Among 8 crystals of three elements, I searched for one with a density of 6.579 g/cm³, within 0.060 g/cm³. The calculations used PBE+D3(BJ) in VASP 6.6.1, one candidate per run.

The candidates and their known mean atomic mass:

| candidate | mean atomic mass (u) |
|---|---|
| Sn2Se3S (P2/m) | 84.4 |
| YGaSe3 (P3m1) | 79.1 |
| Cu2AsBr (P3m1) | 70.5 |
| TiTeSe (Pm) | 84.8 |
| Cd3SeS2 (P-3m1) | 80.1 |
| NiICl (R3m) | 73.7 |
| TiSnTe4 (P3m1) | 112.8 |
| MgHgTe10 (C2/m) | 125.1 |

I went by a trend seen in earlier results for crystals of three elements. Those with a higher mean atomic mass mostly have a higher density. The search began with NiICl. That gives 5.138 g/cm³. Too low, so I picked MgHgTe10, whose mean atomic mass is higher at 125.1 u. Its result is 6.587 g/cm³. So this is the crystal that meets 6.579 g/cm³.